We search among 9 films with (110) faces for one with an electron affinity of 1.07 eV within 0.10 eV, computing one candidate after the other with PBEsol in VASP 6.6.1. We start from the band gap of the candidates, which earlier calculations provide and the following table shows.

```json
[
  {"candidate": "Sc4GaN5(110)", "crystal structure": "C2/m", "film": "8.9 Å", "band gap (eV)": 0.8},
  {"candidate": "BaSrO2(110)", "crystal structure": "P4/mmm", "film": "10.7 Å", "band gap (eV)": 2.0},
  {"candidate": "MgTe(110)", "crystal structure": "rock salt", "film": "4.2 Å", "band gap (eV)": 1.4},
  {"candidate": "MgO(110)", "crystal structure": "rock salt", "film": "13.4 Å", "band gap (eV)": 2.2},
  {"candidate": "NaAgO(110)", "crystal structure": "I4/mmm", "film": "13.2 Å", "band gap (eV)": 1.5},
  {"candidate": "MgZnO2(110)", "crystal structure": "–", "film": "8 Å, Zn at the surface", "band gap (eV)": 1.2},
  {"candidate": "GaSb(110)", "crystal structure": "zinc blende", "film": "8.6 Å", "band gap (eV)": 0.5},
  {"candidate": "ZnCdTeSe(110)", "crystal structure": "–", "film": "9 Å, Se at the surface", "band gap (eV)": 1.3},
  {"candidate": "C(110)", "crystal structure": "diamond", "film": "3.8 Å, H-capped", "band gap (eV)": 2.8}
]
```

Earlier results on films with (110) faces guide the search. In that group, crystals whose band gap is larger mostly have a smaller electron affinity. A first calculation for MgO(110) yields 2.52 eV. We need a larger band gap and take C(110), with 2.8 eV. It returns 1.07 eV. The result satisfies the target 1.07 eV, so the search ends here. It takes two runs.